### The electron affinity of single layers that contain sulfur and a search for a target value

We have 11 single layers that contain sulfur to choose from. We want one with an electron affinity of 5.29 eV, give or take 0.07 eV. Each candidate is calculated in turn with vdW-DF-cx in SIESTA 5.4.2.

The table below lists the band gap for every candidate, taken from earlier calculations.

```
candidate  band gap (eV)
WMoS4               1.83
Sc2Ge2S5            1.07
PtSnS4              1.18
HfTiS4              0.60
MoS2                1.80
HfS2                1.13
ZrHf2S6             1.06
HfSnS4              0.15
ZrSn2S6             0.82
ZrTi2S6             0.26
Ge2SeS              1.32
```

To choose, we use what earlier results show for single layers that contain sulfur. Those with a larger band gap mostly have a smaller electron affinity. Our first calculation is for Sc2Ge2S5. It gives 4.92 eV. The result is too low. We move to a smaller band gap and take ZrSn2S6 (0.82 eV). It gives 5.84 eV. The linear estimate from the last two results is a band gap of about 0.97 eV. ZrHf2S6, at 1.06 eV, is the nearest one left. Its result is 5.35 eV. It meets the target within the tolerance. We have found our crystal.